**Screening crystals of space group I4/mmm for a chosen volume per atom**

We search 12 crystals of space group I4/mmm for a volume per atom of 18.0 Å³, within 0.7 Å³, calculating one candidate after another with rev-vdW-DF2 in CP2K.

Here is the mean atomic mass of every candidate, which we know beforehand.

| candidate | mean atomic mass (u) |
|---|---|
| Ir | 192 |
| HgF | 110 |
| SrPd2P2 | 72 |
| HgCl | 118 |
| Ba2PbO4 | 78 |
| MgN2 | 17 |
| Hg5Te4Se | 159 |
| LuAl8Cu4 | 50 |
| HgBr | 140 |
| Ba2ZrO4 | 61 |
| HgI | 164 |
| ScCo2Si2 | 44 |

The choice follows a trend seen for crystals of space group I4/mmm. Earlier results show that a higher mean atomic mass mostly comes with a larger volume per atom. Starting with HgI, we get 36.2 Å³. Above the target, so a lower mean atomic mass is next: ScCo2Si2 with 44 u. Result: 13.5 Å³. Drawing a line through the last two points, the target sits near a mean atomic mass of 68 u. SrPd2P2 comes closest with 72 u and gives 17.9 Å³. That is close enough to 18.0 Å³. This crystal is the answer, and the search took three runs.